Looking among 9 crystals that contain arsenic for a bulk modulus of 61.54 GPa within 0.50 GPa. Bulk modulus is calculated for one candidate at a time, with PBE in the unnamed plane-wave code.

Volume per atom for each candidate, from earlier calculations:

```
candidate    structure  volume per atom (Å³)
Ga4In2As3P3         Cm                 23.98
Al6As5P             Cm                 23.03
InAs         rock salt                 23.74
GaInAs2           P3m1                 26.67
Ga2SbAs          P-4m2                 26.81
Ga3InAs2P2        Fmm2                 23.56
Ga3In2As5           C2                 25.93
Ga4SbAs2P        P-42m                 24.46
GaIn2Sb2As          Cm                 31.89
```

Earlier results for crystals that contain arsenic show that those with a larger volume per atom mostly have a lower bulk modulus. This guides the choice. Start with Ga3In2As5. Its bulk modulus is 54.93 GPa. The value lies below the target, and a candidate with a smaller volume per atom is taken: InAs (23.74 Å³), which gives 61.83 GPa. This crystal lies within tolerance of the target, and the search is complete.